This section determines the pressure that gives Mg2Si (antifluorite) a minimum optical phonon frequency of 269 cm⁻¹, within 1 cm⁻¹, from PBEsol calculations in VASP. The available settings are limited to 0, 1, 2 and 3 GPa.

The search begins at 0 GPa, which gives 261 cm⁻¹.
Since the first run starts from the edge of the range and gives too low a value, the search can only move one way. The run with 2 GPa follows and gives 273 cm⁻¹.
A straight line through the last two runs reaches the target at about 1.3 GPa. The nearest available setting is 1 GPa, which gives 267 cm⁻¹.
Between 1 GPa and 2 GPa, two adjacent settings, the result passes the target of 269 cm⁻¹, but neither run lands within the tolerance. We report 1 GPa as the closest, with 267 cm⁻¹. Linear interpolation places the target at about 1.3 GPa.